We look for the pressure at which GeN2 (Pa-3) has a band gap of 3.0 eV (to within 0.1 eV), using PBEsol in SIESTA. Runs can be performed at 0, 5, 10, 15 and 20 GPa, but not at any intermediate setting.

At 0 GPa, the first result is 2.2 eV. Our first choice was an extreme setting, and its result was too low. All remaining candidates therefore lie on one side, and 10 GPa comes next, with a result of 2.6 eV. A linear estimate from the last two results points to about 20.0 GPa, so we run at 20 GPa and obtain 3.0 eV. This matches the target of 3.0 eV within the tolerance, so the search ends.